**Finding the thickness of a film with (10-11) faces that sets the surface energy of CrB2 (P6/mmm)**

The target is a surface energy of 1.880 J/m² for CrB2 (P6/mmm), with a tolerance of 0.020 J/m². The thickness of a film with (10-11) faces is varied, and each setting is calculated with PET-OMat-S in UPET 0.3.1. Only the values 3.9, 5.8, 7.7 and 9.6 Å can be sampled in the calculations.

A first run at 5.8 Å yields 1.507 J/m².

This is too low. One run does not show which way to go, so a second run is made at 3.9 Å. It gives 1.883 J/m². The value is within the tolerance. No further runs are needed. The search took two runs.